The task is to find, among 12 crystals of space group C222, one with a formation energy of −2.970 eV/atom ± 0.100 eV/atom. Candidates are calculated one by one with PBE in VASP.

The table below gives the mean nearest-neighbour distance of each candidate, taken from earlier calculations.

| candidate | mean nearest-neighbour distance (Å) |
|---|---|
| AlGa5As6 | 2.4854 |
| HfSi2O6 | 1.6638 |
| Ti3Si4Ge2 | 2.5888 |
| In2SbP | 2.8105 |
| TiTaV2Si8 | 2.5063 |
| SiSn | 2.6944 |
| Cr2MoGe6 | 2.5913 |
| Nb2WGe6 | 2.6628 |
| HfTi2NbO8 | 1.9931 |
| In6P5N | 2.4344 |
| Nb2MnSi6 | 2.5197 |
| TiCr2Ga6 | 2.6382 |

Earlier results for crystals of space group C222 show that a larger mean nearest-neighbour distance mostly goes with a higher formation energy. This guides the choice among the candidates.

1. The search starts with SiSn. The result is 0.311 eV/atom.
2. The value is too high. So the next pick is HfSi2O6, whose mean nearest-neighbour distance is smaller, at 1.6638 Å. It gives −2.980 eV/atom.

This crystal is the one sought. No further candidates need checking.